## Selecting by shear modulus among crystals that contain titanium

Among 11 crystals that contain titanium, I wanted to find one with a shear modulus of 59 GPa, allowing 5 GPa. Rather than calculating all of them, I computed the shear modulus with PET-OMat-S in UPET 0.3.1 for one candidate after another.

The table below gives the formation energy for each candidate, as obtained in earlier calculations.

<table>
<tr><th>candidate</th><th>structure</th><th>formation energy (eV/atom)</th></tr>
<tr><td>Ti3Ta3C4N2</td><td>P4mm</td><td>-1.02</td></tr>
<tr><td>Ti6Co2NiW3</td><td>Cmmm</td><td>-0.20</td></tr>
<tr><td>TiMo2N3</td><td>P6_3/mmc</td><td>-0.83</td></tr>
<tr><td>TiTa2NbCo8</td><td>P3m1</td><td>-0.23</td></tr>
<tr><td>TiMoN2</td><td>P-3m1</td><td>-1.01</td></tr>
<tr><td>HfTiGa4</td><td>Pmmm</td><td>-0.29</td></tr>
<tr><td>Hf5TiTe6</td><td>P-62m</td><td>-0.66</td></tr>
<tr><td>TiV3Co4Si4</td><td>Pm</td><td>-0.65</td></tr>
<tr><td>Hf3TiSi8</td><td>C222</td><td>-0.47</td></tr>
<tr><td>Ti3NbCo12</td><td>Cmmm</td><td>-0.24</td></tr>
<tr><td>Ti2Ni3PdSi2</td><td>Pmm2</td><td>-0.60</td></tr>
</table>

My choice is guided by earlier results for crystals that contain titanium, in which those with a higher formation energy mostly show a lower shear modulus.

For TiV3Co4Si4, the first candidate, I obtain 102 GPa. The result is above the target. Moving to a higher formation energy, I took Hf3TiSi8, at -0.47 eV/atom, which gives 89 GPa. Since the value exceeds the target, the next candidate should have a higher formation energy. I chose Ti3NbCo12 (-0.24 eV/atom) and obtained 93 GPa. Contrary to expectation, Ti3NbCo12 moves the result away from the target. The formation energy is thus only a partial guide, but I keep to the search. Since the value exceeds the target, the next candidate should have a higher formation energy. I chose Ti6Co2NiW3 (-0.20 eV/atom) and obtained 57 GPa. This crystal is the one sought, and four runs were enough to find it.